A search for band gap among crystals of space group Pmm2

The aim is to find, among 10 crystals of space group Pmm2, one with a band gap of 3.33 eV, give or take 0.20 eV. Candidates are calculated one by one with mBJ in VASP 6.6.1. Structure relaxation was done separately, with PBEsol, ahead of the calculations reported here. The table below gives the known mean atomic mass of each candidate.

```
candidate   mean atomic mass (u)
BaZr2PbO6                  62.30
GaTlAsP                    95.00
Sr2HfTiO6                  49.76
Ca2ZrSnO6                  38.61
Ba2LaTaO6                  69.05
In4SbAs2P                  95.23
SrMgZrHfO6                 47.76
CaTi2SnO6                  35.05
Mg4TeSe2S                  51.85
GaInSbAs                   95.31
```

Earlier results for crystals of space group Pmm2 show that those with a higher mean atomic mass mostly have a smaller band gap, which helps guide the choice.

Candidate one is In4SbAs2P, and it gives 0.40 eV. The result is below the target. Moving to a lower mean atomic mass, we try Mg4TeSe2S (51.85 u), which gives 2.98 eV. By a straight line through the two latest points, the target corresponds to a mean atomic mass of about 45.97 u. We pick SrMgZrHfO6, at 47.76 u, and get 4.43 eV. The last two results, taken on a straight line, suggest a mean atomic mass of roughly 50.86 u. Nearest to that among the rest is Sr2HfTiO6 (49.76 u), giving 3.34 eV. This crystal fits the target, and the search ends here.